Reaching a target band gap in MgPbTeSe (P3m1) by varying the pressure

The task is to find the pressure that brings the band gap of MgPbTeSe (P3m1) to 1.067 eV, within 0.030 eV. Each run is a G0W0@PBE calculation in VASP. These calculations use structures that were relaxed with PBEsol. Runs are available only at 0, 1.5, 3 and 4.5 GPa.

The starting point is 0 GPa. There the value is 1.386 eV. The search starts at the edge of the range of settings. That first value is already too high. So every remaining candidate lies on one side. Next comes 3 GPa. The result is 1.129 eV. The value moved toward the target but did not reach it. We continue to 4.5 GPa, which gives 0.979 eV. No available setting meets the target of 1.067 eV. The neighbours 3 GPa and 4.5 GPa bracket it. Both results miss by more than the tolerance. The nearer one is 3 GPa, at 1.129 eV. Between the two, a straight line crosses the target near 3.6 GPa.